To determine which of 14 films with (001) faces that contain arsenic has a surface energy of 0.54 J/m² (tolerance 0.04 J/m²), successive MACE-MPA-0 calculations were performed in MACE, one candidate at a time. The table below gives the mean nearest-neighbour distance of every candidate as known from previous calculations.

| candidate | crystal structure | film | mean nearest-neighbour distance (Å) |
|---|---|---|---|
| TaGaAs(001) | C2 | 4.5 Å | 2.630 |
| ZnAs(001) | Pbca | 11.5 Å | 2.456 |
| LiCoAs(001) | P4/nmm | 12.3 Å | 2.480 |
| FeAsS(001) | P2_1/c | 7.9 Å | 2.214 |
| NaMgAs(001) | P4/nmm | 7.2 Å | 2.912 |
| RhAs2(001) | P2_1/c | 11.2 Å | 2.432 |
| PdAs2(001) | Pa-3 | 6.0 Å | 2.459 |
| LaAs(001) | rock salt | 6.1 Å | 2.975 |
| SnAs(001) | rock salt | 11.4 Å | 2.801 |
| InAs(001) | Pa-3 | 11.3 Å | 2.643 |
| CdAs(001) | Pbca | 4.1 Å | 2.566 |
| VAs(001) | Pnma | 9.4 Å | 2.438 |
| YAs(001) | rock salt | 14.6 Å | 2.878 |
| FeAgAs(001) | P4/nmm | 18.0 Å | 2.467 |

In previous work on films with (001) faces that contain arsenic, crystals with a larger mean nearest-neighbour distance were found for the most part to have a lower surface energy. This observation informed the order in which candidates were examined.

1. For the first candidate, VAs(001), the calculation gave 1.40 J/m².
2. To lower the value, a candidate with a larger mean nearest-neighbour distance was selected. LaAs(001), with 2.975 Å, gave 0.56 J/m².

This crystal thus satisfies the target of 0.54 J/m² and concludes the search.